For CdO (rock salt), the share of Cd replaced by Zn is sought at which the mean nearest-neighbour distance equals 2.14 Å within 0.01 Å. The search uses PBEsol as implemented in VASP 6.6.1. Only the settings 0, 25, 50, 75 and 100 % are available for these runs.

Run one is made at 50 % and gives 2.26 Å.

That is too high, but which way to go is not yet known from one run. A trial at 100 % gives 2.14 Å.

That lies within tolerance of the target of 2.14 Å, and the search stops after two runs.